I am looking for the strain along [1-100] under uniaxial stress at which the volume per atom of TaMoSeS3 (P3m1) comes to 19.40 Å³ (within 0.02 Å³), using rev-vdW-DF2 in VASP 6.6.1. I can only run calculations at the following settings: -2, -1, 0, +1 and +2 %.

At 0 % I get 19.28 Å³.

The value so far was too low. Since stretching a crystal usually gives it more volume, I moved to +2 %, on the side this points to, and obtained 19.51 Å³.

Fitting a line to the last two runs puts the target at about +1.0 %, so I went to +1 % as the nearest setting. It gives 19.39 Å³.

Since this is within the tolerance, no further runs were needed.

The following table gathers the runs discussed above, listed in the sequence in which I performed them.

| strain (%) | volume per atom (Å³) |
|---|---|
| 0 | 19.28 |
| 2 | 19.51 |
| 1 | 19.39 |